**Worked example: which of the crystals of three elements has the wanted mean nearest-neighbour distance**

Problem: which of 11 crystals of three elements has a mean nearest-neighbour distance of 2.758 Å, within 0.030 Å? We calculate the mean nearest-neighbour distance one candidate at a time, with rev-vdW-DF2 in VASP 6.6.1.

For all candidates, the mean atomic mass is known in advance. The values are as follows.

```
candidate         mean atomic mass (u)
VWO4 (I-4m2)                      49.8
ZrPtSe4 (P2_1/m)                 100.4
B3AsN2 (R32)                      22.6
WMoS6 (P4cc)                      59.0
Al3B5Sb8 (Imm2)                   69.3
VGaSi2 (R3m)                      44.2
CuGeO3 (Pmma)                     36.8
Ti2Te5Se (Pm)                    101.6
CrFeCl4 (Cm)                      41.6
MnSnS3 (R3m)                      54.0
Re2WS6 (P-6m2)                    83.2
```

For crystals of three elements, earlier results link the mean atomic mass to the mean nearest-neighbour distance. A higher mean atomic mass mostly comes with a larger mean nearest-neighbour distance. The search follows this trend. We start with CrFeCl4. The calculation gives 2.417 Å. We are below the target. We therefore move to a higher mean atomic mass. The candidate Al3B5Sb8 has 69.3 u and gives 2.310 Å. With Al3B5Sb8, the search took a step backwards. The mean atomic mass is evidently not the only influence. We keep searching. We are below the target. We therefore move to a higher mean atomic mass. The candidate Ti2Te5Se has 101.6 u and gives 2.760 Å. This lies within the tolerance. The search therefore stops at this crystal.